**Mean nearest-neighbour distance of NbSeS (single layer) as a function of share of Se replaced by Te**

Target: a mean nearest-neighbour distance of 2.494 Å for NbSeS (single layer), within 0.003 Å. Variable: share of Se replaced by Te. Method: PBEsol in VASP 6.6.1. Runs can be made only at 0, 25, 50, 75 and 100 %. Settings in between cannot be run.

Start at 25 %. Result: 2.510 Å.

A second run is needed to find the direction, since the value is too high. At 0 % it gives 2.495 Å.

The target was 2.494 Å. This result is within the tolerance, so the search ends.